The aim is the biaxial strain in the (001) plane that brings the in-plane stress of Li3CuO3 (P4_2/mnm) to 3.967 GPa, within 0.400 GPa. Calculations with PET-OMat-S+D3(BJ) in UPET answer this. Runs exist for -3, -1.5, +1.5 and +3 % and for no other setting.

The calculation at +1.5 % comes first and gives 1.988 GPa. Because more stretching needs more tensile stress, a value that is too low calls for +3 %. This gives 4.031 GPa. This meets the target within tolerance, which ends the search. An interpolation between the runs puts exactly 3.967 GPa at about +2.95 %.